Target: a minimum direct gap of 4.9 eV, within 0.2 eV. The candidates are 9 crystals of space group R-3. Their minimum direct gap is calculated one by one with PBE in GPAW. Relaxation of the structures was done first, with PBEsol.

The mean atomic mass of every candidate is already known. It is listed below.

```json
[
  {"candidate": "LiAuF6", "mean atomic mass (u)": 39.74},
  {"candidate": "SiSn3O8", "mean atomic mass (u)": 42.68},
  {"candidate": "K6InAuS4", "mean atomic mass (u)": 56.22},
  {"candidate": "Na3YCl6", "mean atomic mass (u)": 37.06},
  {"candidate": "MgTiO3", "mean atomic mass (u)": 24.03},
  {"candidate": "GePbB2O6", "mean atomic mass (u)": 39.74},
  {"candidate": "C", "mean atomic mass (u)": 12.01},
  {"candidate": "ZnSnBr6", "mean atomic mass (u)": 82.94},
  {"candidate": "Al2O3", "mean atomic mass (u)": 20.39}
]
```

Earlier results cover crystals of space group R-3. In them, a smaller minimum direct gap usually accompanies a higher mean atomic mass. That trend guides which candidate comes next.

1. A first calculation for MgTiO3 gives 3.7 eV.
2. The result is below the target. So a crystal with a lower mean atomic mass comes next: C, at 12.01 u. It yields 4.8 eV.

This is the crystal sought. The search is complete.